**Finding the isotropic strain that gives HfO2 (P4_2/nmc) a set volume per atom**

The task was to find the isotropic strain that brought the volume per atom of HfO2 (P4_2/nmc) to 12.85 Å³, within 0.09 Å³. Calculations were done with r2SCAN in the unnamed plane-wave code. The search was limited to the settings for which runs were possible, namely -0.33, -0.29, -0.17, 0 and +4.93 %.

The first run, at 0 %, gave 11.09 Å³.

+4.93 % came next and gave 12.82 Å³. It was chosen because the value had been too low and a stretched lattice has more volume per atom.

That met the target. The final setting was +4.93 %, giving 12.82 Å³, after two runs.